Using r2SCAN in the unnamed plane-wave code, we calculate the density of one candidate at a time, looking among 10 crystals of three elements for one that gives 2.50 g/cm³ within 0.20 g/cm³. For every candidate, the mean atomic mass is already known. The table lists it.

```
candidate,structure,mean atomic mass (u)
ZrHf3N4,I4/mmm,85.3
Sc3NbN4,Pm-3m,35.5
ScGaO3,R-3,32.5
Cr2MoGe6,C222,70.6
ZrTi3O8,P2/m,30.2
Ga5InN6,P3m1,45.6
Sc2Ga8Cu,P4/mmm,64.7
SiGeO4,P-6m2,27.5
Ni3Ag2Sn2,Cm,89.9
ScZnSi,P-6m2,46.1
```

A useful pattern from earlier results: among crystals of three elements, a higher mean atomic mass mostly comes with a higher density. We will use this as a guide. First up is Ga5InN6, for which we obtain 6.29 g/cm³. We are above the target, so we go to ZrTi3O8, whose mean atomic mass of 30.2 u is lower. This gives 4.56 g/cm³. To bring the value down toward the target, we try SiGeO4, with a lower mean atomic mass of 27.5 u. The result is 2.44 g/cm³. We are now close enough to the target of 2.50 g/cm³, and this crystal is the one we wanted.